Finding the pressure that gives Cr2Al (I4/mmm) the wanted lattice parameter c

At which pressure does the lattice parameter c of Cr2Al (I4/mmm) reach 8.545 Å, within 0.005 Å? To answer this, we ran r2SCAN calculations in VASP 6.6.1. Keep in mind that results exist only at 0, 2, 4 and 6 GPa.

The search begins at 4 GPa, with a result of 8.574 Å. So far the result is too high. We know that pressure usually shortens the lattice parameters, so the search moves to 6 GPa. That run gives 8.543 Å. This is close enough to the target of 8.545 Å, and the search ends after two runs. An interpolation between the runs puts the exact value of 8.545 Å at about 5.87 GPa.